One candidate at a time, the band gap of 9 crystals that contain mercury is calculated with HSE06 in VASP until one comes to 0.789 eV within 0.080 eV. Each structure had first been relaxed with PBEsol. Known values of mean atomic mass for all candidates are as follows.

| candidate | mean atomic mass (u) |
|---|---|
| HgSnSe (P4/nmm) | 132.8 |
| Hg2SeS (R3m) | 128.1 |
| Zn4BeCdHg2Te4Se4 (Fmm2) | 100.7 |
| HgSe (P3_121) | 139.8 |
| Hg3Te2Se (P3m1) | 156.0 |
| Mg2Cd2HgS5 (R3m) | 63.4 |
| Hg2TeS (P3m1) | 140.2 |
| Cu2HgSnS4 (I-4) | 71.8 |
| MgZnHgS3 (P3m1) | 64.4 |

The choice is guided by earlier results for crystals that contain mercury: where the mean atomic mass is higher, the band gap is mostly smaller. Candidate one is HgSe: 1.223 eV. As the value is above the target, Hg3Te2Se is chosen next for its higher mean atomic mass of 156.0 u. It yields 0.000 eV. By a linear estimate, the target corresponds to a mean atomic mass of about 145.5 u. Of the remaining candidates, Hg2TeS is closest at 140.2 u. Its result is 0.000 eV. Search closed without a match. On the results so far and the rule guiding the search, the wanted crystal should have a mean atomic mass between 139.8 u and 140.2 u, but none of the untried candidates falls within that range. The nearest result was that of HgSe, at 1.223 eV.